Screening crystals with the rock-salt structure that contain carbon for a target Fermi velocity

The task is to find, among 8 crystals with the rock-salt structure that contain carbon, a crystal whose Fermi velocity is 6.8 ×10⁵ m/s to within 0.1 ×10⁵ m/s. Each candidate is calculated in turn with PBEsol, using Elk 10.4.9. The crystal structures used here had been relaxed beforehand with PBE. The mean atomic mass of every candidate is known in advance and is given in the following table.

```json
[
  {"candidate": "TiC", "mean atomic mass (u)": 29.9},
  {"candidate": "VC", "mean atomic mass (u)": 31.5},
  {"candidate": "SnC", "mean atomic mass (u)": 65.4},
  {"candidate": "PdC", "mean atomic mass (u)": 59.2},
  {"candidate": "NbC", "mean atomic mass (u)": 52.5},
  {"candidate": "ZrC", "mean atomic mass (u)": 51.6},
  {"candidate": "SiC", "mean atomic mass (u)": 20.0},
  {"candidate": "TaC", "mean atomic mass (u)": 96.5}
]
```

Since earlier results for crystals with the rock-salt structure that contain carbon show that those with a higher mean atomic mass mostly have a higher Fermi velocity, we let the mean atomic mass guide our choice.

The first candidate is SiC, and the calculation gives 5.1 ×10⁵ m/s. The result lies below the target. Following the rule of thumb, we pick a crystal whose mean atomic mass is higher, namely ZrC (51.6 u), and obtain 5.5 ×10⁵ m/s. Because the value is below the target, we look for a higher mean atomic mass and take SnC (65.4 u). Its result is 6.8 ×10⁵ m/s. This is the crystal we wanted, found after three runs.